Which of 12 crystals of space group Pmm2 that contain palladium has a Young's modulus of 164.49 GPa, within 5.00 GPa? Candidates are calculated one at a time with SevenNet-l3i5 in SevenNet.

For each candidate, the formation energy has been calculated before. These values are summarised in the table that follows.

| candidate | formation energy (eV/atom) |
|---|---|
| Cu3Pd3Sn2 | −0.293 |
| Co6NiPd | 0.039 |
| MnFe2Ni7Pd2 | −0.059 |
| CoNiCuPd | −0.002 |
| MnCoNi3Pd3 | −0.040 |
| MnCoCu3Pd3 | −0.050 |
| Au3Pd3Sn2 | −0.280 |
| Fe2Ni2Pd3Pt | −0.100 |
| ZrPd6Mo | −0.396 |
| MnFe3CoPd3 | −0.056 |
| Ag3Pd3Sn2 | −0.287 |
| MnCoPd3Pt3 | −0.167 |

Among crystals of space group Pmm2 that contain palladium, a higher formation energy mostly goes with a higher Young's modulus. This is known from earlier results. We use it to choose the next candidate. For Cu3Pd3Sn2, the first candidate, the Young's modulus is 66.96 GPa. Too low a result calls for a higher formation energy. The candidate MnCoCu3Pd3, at −0.050 eV/atom, gives 119.29 GPa. Since the value is too low, Co6NiPd is taken next for its higher formation energy of 0.039 eV/atom. The result is 196.40 GPa. A linear estimate from the last two results places the target near a formation energy of 0.002 eV/atom. The closest remaining candidate is CoNiCuPd, at −0.002 eV/atom, which gives 161.31 GPa. The crystal therefore meets the target. No further candidates were examined.